For 10 crystals of space group Pnma, the Young's modulus is computed candidate by candidate with SevenNet-0 in SevenNet 0.13.0 until one reaches 270 GPa within 9 GPa. For each candidate, the mean nearest-neighbour distance is available from earlier calculations and is given in the table below.

```json
[
  {"candidate": "MgGeO3", "mean nearest-neighbour distance (Å)": 1.949},
  {"candidate": "NaFeAsO4", "mean nearest-neighbour distance (Å)": 1.865},
  {"candidate": "LiZnPO4", "mean nearest-neighbour distance (Å)": 1.709},
  {"candidate": "LiScO2", "mean nearest-neighbour distance (Å)": 2.023},
  {"candidate": "GaHO2", "mean nearest-neighbour distance (Å)": 1.406},
  {"candidate": "LiHgPO4", "mean nearest-neighbour distance (Å)": 1.746},
  {"candidate": "AlHO2", "mean nearest-neighbour distance (Å)": 1.382},
  {"candidate": "Pd2Si", "mean nearest-neighbour distance (Å)": 2.435},
  {"candidate": "NaAgS", "mean nearest-neighbour distance (Å)": 2.598},
  {"candidate": "CrHO2", "mean nearest-neighbour distance (Å)": 1.402}
]
```

Candidates are ordered using a trend found earlier for crystals of space group Pnma, in which a larger mean nearest-neighbour distance mostly goes with a lower Young's modulus.

Starting with LiHgPO4, the Young's modulus is 38 GPa. The value falls short of the target. AlHO2, whose mean nearest-neighbour distance is smaller at 1.382 Å, is calculated next. It gives 268 GPa. This crystal meets the criterion. The search ends after two runs.